This search looks for the strain along a shortest lattice vector under uniaxial stress that gives GeSnTeSe (single layer) a film height of 8.671 Å ± 0.004 Å. The runs are made with rev-vdW-DF2 in VASP. Runs are possible only at -1.6, -0.8, 0, +0.8 and +1.6 %.

The search starts at 0 %. The result is 8.689 Å. This is too high. One run does not show which way to go, so a second run follows at −0.8 %. It gives 8.716 Å. Joined by a straight line, the last two runs reach the target at about +0.53 %. So the next run is at +0.8 %, the nearest setting available. It gives 8.680 Å. That moved toward the target but stopped short. A run further on, at +1.6 %, gives 8.670 Å. This is within the tolerance of the target. The search ends with four runs in total. For exactly 8.671 Å, interpolation between the runs gives about +1.520 %.